Sought is a crystal among 10 crystals of two elements whose refractive index is 1.34 (within 0.05). Candidates are calculated one after the other with PBE, using VASP. From earlier calculations, the following values of band gap are available for the candidates:

```
candidate            band gap (eV)
BeF2 (P3_121)                 8.28
K2Te (antifluorite)           2.13
SiO2 (P6_222)                 5.54
SrF2 (fluorite)               6.74
SiC7 (P-43m)                  2.66
BP (wurtzite)                 1.06
KF (rock salt)                5.94
GeC7 (P-43m)                  2.41
MgS (rock salt)               2.75
LiH (rock salt)               2.97
```

Among crystals of two elements, a larger band gap has mostly been found together with a lower refractive index in earlier results. The choice of the next candidate was guided by this. First, LiH is tried, giving 2.10. With the result above the target, KF is calculated next, as its band gap of 5.94 eV is larger. This yields 1.40. Following a straight line through the last two results, a band gap of about 6.19 eV should fit. SrF2, with 6.74 eV, is the nearest remaining and gives 1.49. Against the rule of thumb, SrF2 led further from the target, which shows that more than the band gap matters. The search is continued nonetheless. Since the value is too high, a larger band gap is looked for. BeF2 (8.28 eV) is chosen and gives 1.34. This crystal matches the target of 1.34 within the tolerance and is taken as the result of the search.